# Crystals of space group C2: picking a crystal with the desired density

The target is a density of 3.2 g/cm³, with a tolerance of 0.1 g/cm³, among 14 crystals of space group C2. Each candidate is calculated separately with PBEsol in VASP 6.6.1.

Every candidate has a known mean atomic mass, shown in the following table.

```json
[
  {"candidate": "Ta2AsPO10", "mean atomic mass (u)": 44.8},
  {"candidate": "MgGe3O7", "mean atomic mass (u)": 32.2},
  {"candidate": "AlGaAsP", "mean atomic mass (u)": 50.7},
  {"candidate": "Si3Sn3N8", "mean atomic mass (u)": 39.5},
  {"candidate": "Si5C7", "mean atomic mass (u)": 18.7},
  {"candidate": "In2Ag2TeS3", "mean atomic mass (u)": 83.6},
  {"candidate": "ZnCuAgSnSe4", "mean atomic mass (u)": 83.9},
  {"candidate": "NaLi3Al4O8", "mean atomic mass (u)": 17.5},
  {"candidate": "GaAlN2", "mean atomic mass (u)": 31.2},
  {"candidate": "Y4TaNb2SbO16", "mean atomic mass (u)": 45.8},
  {"candidate": "TaNbN2", "mean atomic mass (u)": 75.5},
  {"candidate": "Ga5As3N2", "mean atomic mass (u)": 60.1},
  {"candidate": "CdCu2SnSe2S2", "mean atomic mass (u)": 72.5},
  {"candidate": "Al2Ag2SeS3", "mean atomic mass (u)": 55.6}
]
```

Earlier results for crystals of space group C2 show that those with a higher mean atomic mass mostly have a higher density. That guides the choice of the next candidate.

I started with NaLi3Al4O8 and got a density of 2.6 g/cm³. To bring the value up, the next candidate has a higher mean atomic mass: Si5C7 (18.7 u). The result is 3.2 g/cm³. That is within the tolerance, so this crystal is the one being looked for.